## Searching among crystals with the rock-salt structure for a given volume per atom

We look for a volume per atom of 34.10 Å³, within 1.00 Å³, among 9 crystals with the rock-salt structure. The candidates are calculated one after the other with BLYP+D3, run in VASP. The mean atomic mass of every candidate is known beforehand and is shown below.

| candidate | mean atomic mass (u) |
|---|---|
| LaTe | 133.25 |
| NiO | 37.35 |
| InTe | 121.21 |
| YSb | 105.33 |
| CdO | 64.20 |
| PbSe | 143.09 |
| TiTe | 87.73 |
| BaS | 84.70 |
| LiF | 12.97 |

Among crystals with the rock-salt structure, a higher mean atomic mass has mostly gone with a larger volume per atom in earlier results. This helps us decide which candidate to try.

We start the search with LiF and obtain 7.64 Å³. The value is below the target. We therefore choose InTe, which has a higher mean atomic mass of 121.21 u, and obtain 32.71 Å³. A straight line through the last two results puts the target at a mean atomic mass of about 127.21 u. Of the crystals left, LaTe comes nearest, with 133.25 u. It gives 34.80 Å³. That value is near enough to the target, and we stop here with this crystal.